The aim of this part was to find the biaxial strain in the (111) plane at which the minimum direct gap of Mg3ZnTe4 (P-43m) reached 1.654 eV, within 0.020 eV. To answer this, calculations were run with PBEsol in VASP. We were able to run the calculations at 0, +1.5, +3 and +4.5 % and at no other settings.

The first run, at 0 %, gave 1.837 eV. Since the first run had been at the end of the available settings and its value was too high, the remaining candidates all lay on one side. Running +1.5 % next gave 1.667 eV. At +1.5 % the value was 1.667 eV, which met the target. The search took two runs.